This search goes through 12 crystals that contain hafnium to find a transverse speed of sound of 2.542 km/s, within 0.090 km/s. One candidate is calculated at a time, using PET-OMAD-S in UPET.

Earlier calculations give the mean nearest-neighbour distance for each candidate, as listed below.

```
candidate          mean nearest-neighbour distance (Å)
YHf2B6 (R-3m)                                    2.059
Hf2Cd (I4/mmm)                                   3.045
HfTiB4 (Immm)                                    1.992
HfSi3Ge2N8 (Pm)                                  1.778
Hf6Al2CN (C2/m)                                  2.364
HfGeTe (P4/nmm)                                  2.829
Zr3Hf5N8 (Cm)                                    2.239
Hf2TaC2N (P-3m1)                                 2.247
Hf2TaC3 (P-3m1)                                  2.260
HfTiSi4 (Amm2)                                   2.523
ZrHfGe2 (P4/mmm)                                 2.693
Hf3Ga2Cu4 (P-62m)                                2.514
```

Among crystals that contain hafnium, a larger mean nearest-neighbour distance mostly goes with a lower transverse speed of sound, according to earlier results. The search uses this as a guide.

1. The first calculation, for Zr3Hf5N8, gives 3.562 km/s.
2. The result is above the target. A crystal with a larger mean nearest-neighbour distance is next, ZrHfGe2 at 2.693 Å, and it gives 2.491 km/s.

This is the crystal the search was aiming for.